## Search among crystals of the CsCl type for a target maximum atomic spin moment

This section records a search among 12 crystals of the CsCl type for one with a maximum atomic spin moment of 2.83 μB, within 0.10 μB. Each candidate was calculated in turn with PBEsol in SIESTA. For each candidate, the volume per atom is already known from earlier calculations. I collect these values in the following table.

| candidate | volume per atom (Å³) |
|---|---|
| BeCo | 8.2 |
| FeRh | 13.1 |
| FePd | 13.6 |
| CoCu | 10.9 |
| CoAg | 13.8 |
| MnNi | 11.8 |
| CuRh | 12.6 |
| MnCo | 11.1 |
| MnZn | 12.6 |
| NiCu | 10.9 |
| TiCu | 14.0 |
| MnPb | 21.2 |

For crystals of the CsCl type, earlier results indicate that a larger volume per atom mostly goes with a larger maximum atomic spin moment, and I chose the candidates with this in mind.

A first run for MnNi gives 3.50 μB.

The result lies above the target, so the next candidate was CoCu, with a smaller volume per atom of 10.9 Å³. Its result is 1.39 μB.

The linear estimate from the last two results is a volume per atom of about 11.5 Å³. Among the remaining crystals, MnCo with 11.1 Å³ is nearest, and its result is 2.77 μB.

This crystal is the one I was looking for.